The question addressed here is at which biaxial strain in the (001) plane the maximum zone-centre phonon frequency without LO shift of YHg (CsCl type) comes to 85.6 cm⁻¹ within 0.5 cm⁻¹. Calculations with PET-OMat-S in UPET provide the answer. Calculations are available only at the settings -2, -1, 0, +1 and +2 %.

Starting at 0 %, the calculation returns 90.3 cm⁻¹. To learn which way to move from a value above the target, a second calculation is carried out at +2 %. It gives 85.5 cm⁻¹. This satisfies the tolerance, which concludes the search. The runs, interpolated, indicate that 85.6 cm⁻¹ is met exactly at about +1.96 %.